At what biaxial strain in the (001) plane does Pt4Si3Ge (Cmc2_1) arrive at an in-plane stress of 2.73 GPa, give or take 0.30 GPa? The search below answers this with PBEsol calculations in GPAW. Runs are available at -1, -0.5, +0.5 and +1 % and at no other settings.

The first run, at -1 %, gives -2.74 GPa. It is known that more stretching needs more tensile stress. Since the value found so far is too low, the search shifts accordingly to +0.5 %, where the result is 1.39 GPa.

Fitting a straight line to the last two points puts the target near +0.99 %. At +1 %, the nearest setting available, the result is 2.74 GPa. The result sits close enough to the target to count as a hit, and the search finishes after three runs.